For InSe (single layer), the question is which share of Se replaced by S brings the mean nearest-neighbour distance to 2.5631 Å, within 0.0060 Å. This is answered by calculations with r2SCAN in VASP. Runs are limited to 0, 25, 50, 75 and 100 %, and no intermediate settings are available.

We begin at 75 %, which gives 2.5442 Å.
Because this is below the target and one run cannot show the trend, a second run at 100 % is needed. It yields 2.5272 Å.
From the last two runs, a linear estimate puts the target at roughly 47 %. The run at 50 %, the nearest available setting, gives 2.5608 Å.
With this, the target of 2.5631 Å is met within the tolerance, and the search stops here.